### Crystals that contain barium screened for a given band gap

The task was to find which of 14 crystals that contain barium had a band gap of 3.922 eV, within 0.100 eV. The band gap was calculated with PBEsol in VASP for one candidate at a time.

The table below gives the mean atomic mass of every candidate, which was known beforehand.

| candidate | structure | mean atomic mass (u) |
|---|---|---|
| BaNaCeNbO6 | F-43m | 48.9 |
| BaLi4Se2I2 | P4/mmm | 64.1 |
| BaFe2As2 | I4/mmm | 79.8 |
| Ba2MgReO6 | Fm-3m | 58.1 |
| Ba2TiOF6 | Cc | 45.3 |
| BaGa5 | P6/mmm | 81.0 |
| Ba3HfTi2O9 | P4mm | 55.3 |
| Ba3P4 | Fdd2 | 76.6 |
| CsBa | C2/m | 135.1 |
| BaSrZrPbO6 | F-43m | 61.9 |
| Ba3Sr3Mn2N6 | P-6 | 62.1 |
| Ba2CdS3 | Pnma | 80.5 |
| Ba2LiScO4 | P4/mmm | 48.8 |
| BaPb2Sb2 | Cmc2_1 | 159.1 |

We used a trend seen in earlier results for crystals that contain barium: a higher mean atomic mass mostly went with a smaller band gap.

The calculation for the first candidate, BaFe2As2, gave 0.000 eV. The value fell short of the target, so the search turned to a crystal with a lower mean atomic mass, Ba2TiOF6 at 45.3 u. The result was 3.949 eV. This was the crystal we had been looking for, and the search ended there.